For Mg2Ge (antifluorite), the question is which thickness of a film with (111) faces yields an ionisation energy of 3.30 eV, within 0.01 eV. The answer is sought through PBEsol calculations performed with VASP. Calculations are available only at the following settings: 3.7, 7.4, 11 and 14.7 Å.

The search begins at 3.7 Å, which gives 3.54 eV. An extreme setting was used for the first run, and the resulting value exceeded the target. The remaining settings all lie on one side of it. Of these, 7.4 Å came next and gave 3.41 eV. Because the previous step fell short, the search proceeds further, to 11 Å. The value obtained is 3.34 eV. The direction was correct, though the step was too small. At 14.7 Å, further on, the value is 3.30 eV. With this result inside the tolerance, the search stops.